## Screening films that contain cobalt for a target density of states near the Fermi level

The task is to find, among 13 films that contain cobalt, a crystal whose density of states near the Fermi level is 1.198 states/eV per atom within 0.030 states/eV per atom. Each candidate is calculated in turn with PBE, using VASP 6.6.1.

The following table lists the mean nearest-neighbour distance of the candidates, as found in earlier calculations.

```
candidate       crystal structure                     film  mean nearest-neighbour distance (Å)
AlCo(100)                    Pmmn                    9.4 Å                               2.4290
FeCo2(0001)                     –  12 Å, Co at the surface                               2.4803
CoRuSi2(110)               P4/mmm                    6.2 Å                               2.3973
Al2Co(10-10)                P-3m1                    4.8 Å                               2.4738
AlCoAg(11-20)                P3m1                    7.0 Å                               2.4777
CoNiSi2(001)                 P2_1                   13.4 Å                               2.3196
FeCo2Ni2(110)              I4/mmm                    5.3 Å                               2.4437
FeCo(11-20)                  R-3m                    5.1 Å                               2.4218
CoPt(101)                  P4/mmm                    8.7 Å                               2.5669
CoNiB2(010)                Pmc2_1                    7.8 Å                               1.9050
Fe2CoNi2(001)                   –  13 Å, Co at the surface                               2.4639
BaCoCuAs2(100)              I-4m2                    4.1 Å                               2.4726
CoAuSi2(100)               Pmn2_1                   10.5 Å                               2.3027
```

In earlier results for films that contain cobalt, those with a larger mean nearest-neighbour distance have mostly had a higher density of states near the Fermi level, so we choose candidates with this in mind.

The search opens with Al2Co(10-10), which gives 0.837 states/eV per atom. To bring the value up, we move to CoPt(101), whose mean nearest-neighbour distance of 2.5669 Å is larger. Its result is 1.215 states/eV per atom. This is the crystal we were looking for, so the search ends here.